**Selecting from crystals that contain aluminium by effective hole mass**

The question is which of 8 crystals that contain aluminium reaches an effective hole mass of 0.4 mₑ, with a tolerance of 0.1 mₑ. LDA calculations in FLEUR test one candidate at a time. The crystal structures were relaxed beforehand with PBEsol.

Each candidate's band gap is known from earlier calculations and appears in the following table.

| candidate | structure | band gap (eV) |
|---|---|---|
| Al4As3P | Amm2 | 1.20 |
| YAlInN3 | P3m1 | 1.49 |
| Al3AsP2 | P3m1 | 1.24 |
| AlIn2AsP2 | I-4m2 | 0.73 |
| AlGa3AsP3 | R3m | 1.17 |
| CaAl2S4 | spinel | 2.29 |
| Al3Sb2As | Imm2 | 0.99 |
| AlP | zinc blende | 1.45 |

Earlier results for crystals that contain aluminium link band gap and effective hole mass: where the band gap is larger, the effective hole mass is mostly larger. This rule guides the search. The first candidate is Al4As3P, and its effective hole mass comes out as 0.2 mₑ. That lies below the target. Choosing a larger band gap leads to AlP, at 1.45 eV, which gives 0.3 mₑ. It is therefore the crystal that was sought, and no further candidates need checking.